### Finding the biaxial strain in the (001) plane at which PdPtSe4 (P2_1/c) reaches a target mean nearest-neighbour distance

Calculations with optB88-vdW in CP2K 2026.2 were used to determine the biaxial strain in the (001) plane at which PdPtSe4 (P2_1/c) attains a mean nearest-neighbour distance of 2.473 Å, within 0.001 Å. Only the settings -1, -0.5, 0, +0.5 and +1 % are accessible in the present set of runs.

Our initial setting of −1 % gives 2.470 Å.

At this stage the result was too low. It is known that stretching a crystal usually moves its atoms apart, so 0 % was chosen next, giving 2.477 Å.

Linear estimation from the last two results places the target near −0.57 %, so we ran −0.5 %, which yields 2.473 Å.

The result agrees with the target of 2.473 Å within the tolerance, so the search stopped here.